We want the biaxial strain in the (001) plane at which GaTlAsP (Pmm2) has a strain normal to the plane of -0.90 %, give or take 0.20 %. The runs below use PBEsol in VASP. The settings available are -1.5, -0.75, +0.75 and +1.5 %. No other values can be run.

The run at +1.5 % is the starting point, and it yields -1.56 %. At this point the result is too low. The physics helps here: a crystal that is stretched in a plane usually gets thinner across it. So -0.75 % is the sensible next step, and it returns 0.76 %. Fitting a straight line to the last two runs suggests +0.86 %. The closest setting on offer is +0.75 %, and the result is -0.78 %. That is within the tolerance, so the search stops here.